Using Quantum ESPRESSO with PBE, we calculate the band gap of 10 crystals that contain gallium, one at a time, until one reaches 0.604 eV within 0.080 eV.

For each candidate, the formation energy is already known from earlier calculations:

```
candidate    structure  formation energy (eV/atom)
Ga4InP5           Imm2                     -0.3795
YGa4N5            R-3m                     -0.2377
Al5GaAs6          Pmm2                     -0.4634
GaInSb2         Pmc2_1                     -0.1217
AlGa3As2N2          Cm                     -0.1862
Al4Ga3As3P4        R3m                     -0.4871
AlGaIn2N4         Pmm2                     -0.1801
GaCu3Ag3Sb         R3m                      0.1230
YMgGaO4           I4mm                     -2.4078
Y2GaH9           P-3m1                     -0.0484
```

In earlier results for crystals that contain gallium, candidates with a higher formation energy were mostly those with a smaller band gap. This informs which one we try next.

The first result, for GaCu3Ag3Sb, is 0.000 eV.

Since the value falls short, we try YGa4N5, whose formation energy is lower at -0.2377 eV/atom. It gives 0.615 eV.

This is the crystal we were after, which completes the search.